Among 10 crystals that contain sulfur, we want one whose minimum direct gap comes to 1.41 eV, within 0.05 eV. Calculations run one candidate at a time with WC in FLEUR. The crystal structures used here had been relaxed beforehand with LDA. The mean atomic mass of each candidate is known beforehand and is shown below.

| candidate | structure | mean atomic mass (u) |
|---|---|---|
| Na2S | antifluorite | 26.0 |
| Ga2CS | P3m1 | 45.9 |
| ZnCdSeS | R3m | 72.2 |
| CdPbS2 | P3m1 | 95.9 |
| Al2CS | R3m | 24.5 |
| ScCdS2Cl | P2/m | 51.4 |
| CdHgS2 | P-4m2 | 94.3 |
| CdZnS2 | P-4m2 | 60.5 |
| AlCdS2Cl | P2/m | 47.8 |
| Al2CS | P3m1 | 24.5 |

In earlier results for crystals that contain sulfur, the ones whose mean atomic mass is higher mostly have a minimum direct gap that is smaller, so the mean atomic mass is a useful guide here.

Our first calculation is for Al2CS (P3m1) and gives 2.31 eV.

Being too high, this points towards a higher mean atomic mass. The candidate CdZnS2, with a mean atomic mass of 60.5 u, gives 1.44 eV.

This crystal meets the requirement, which finishes the search after two runs.